At which biaxial strain in the (001) plane does the density of TaAs (I4_1md) reach 12.14 g/cm³, within 0.01 g/cm³? Calculations with PBE in CP2K 2026.2 answer this. Calculations are available only at the following settings: -2.25, -1.5, -0.75 and 0 %.

Our starting point is 0 %, which gives 12.06 g/cm³. The value so far is too low. Since stretching a crystal usually lowers its density, the next setting should lie on the side this indicates, so we try -0.75 %. It gives 12.14 g/cm³. This lies close enough to the target, and we stop here.